### The band gap of crystals of two elements: finding a suitable crystal

Which of 11 crystals of two elements has a band gap of 1.352 eV, within 0.080 eV? To answer this, we calculate the band gap of one candidate after another with sX-LDA in VASP.

We have at our disposal the mean atomic mass of each candidate, listed in the table below.

| candidate | structure | mean atomic mass (u) |
|---|---|---|
| CdTe | wurtzite | 120.0 |
| AlSb | NiAs type | 74.4 |
| Y2Se3 | P-3m1 | 82.9 |
| Hf3Pt | Pm-3n | 182.6 |
| AgAu | CsCl type | 152.4 |
| AlS | P6_3/mmc | 29.5 |
| ZrS2 | CdI2 type | 51.8 |
| SnS2 | P6_3mc | 60.9 |
| GaS | P6_3/mmc | 50.9 |
| SnS2 | CdI2 type | 60.9 |
| AlAs | NiAs type | 51.0 |

Among crystals of two elements, a higher mean atomic mass has mostly gone together with a smaller band gap in earlier results. We use this tendency to choose among the candidates.

We begin with GaS, for which the calculation gives 1.876 eV.

Since the value is too high, the next candidate should have a higher mean atomic mass. We choose Y2Se3 (82.9 u), which gives 1.517 eV.

As the result is too high, we proceed to AgAu, whose mean atomic mass of 152.4 u is higher. The calculation gives 0.000 eV.

As the result is too low, we proceed to CdTe, whose mean atomic mass of 120.0 u is lower. The calculation gives 1.361 eV.

This crystal is therefore the one sought, and the search ends here.